### Reaching a chosen mean nearest-neighbour distance in LiNbO3 (R3c) by adjusting pressure

The question here concerns LiNbO3 (R3c): what pressure brings its mean nearest-neighbour distance to 1.9142 Å, give or take 0.0020 Å? Calculations with LAK, carried out in VASP 6.6.1, provide the answer. The settings available for the runs are limited to 0, 4, 8 and 16 GPa.

At 16 GPa, the initial run gives a value of 1.8975 Å. The result up to this point is too low. It is known that pressure usually brings the atoms closer together, so the setting has to be shifted accordingly, and with 8 GPa the calculation gives 1.9139 Å. This lies within the tolerance of the target, so the search ends here.